Calculations with PBEsol in GPAW were used to find the thickness of a film with (110) faces giving LiMg (CsCl type) a work function of 3.71 eV, within 0.01 eV. Runs were possible only at the following settings: 4.8, 9.7, 14.5 and 19.4 Å.

A first run at 9.7 Å gave 3.57 eV.

The result fell short of the target, but a single run gave no direction. A second run at 19.4 Å gave 3.71 eV. This was within the tolerance, and the search ended after two runs.